# Setting the density of AlInAsP (R3m) by adjustment of biaxial strain in the (11-20) plane

The objective is a density of 4.32 g/cm³ for AlInAsP (R3m), to within 0.01 g/cm³, by adjusting the biaxial strain in the (11-20) plane. Each run is an LDA calculation in CP2K 2026.2. Only the following settings can be evaluated: -0.8, 0, +0.8 and +1.6 %.

The search begins at 0 %, which gives 4.36 g/cm³. With the result too high, the next setting is chosen on the side indicated by physics: stretching a crystal usually lowers its density. The run at +1.6 % returns 4.27 g/cm³. Using a linear estimate from the last two runs, the target lies at about +0.71 %. The nearest available setting, +0.8 %, gives 4.32 g/cm³. This satisfies the tolerance, and the search is concluded.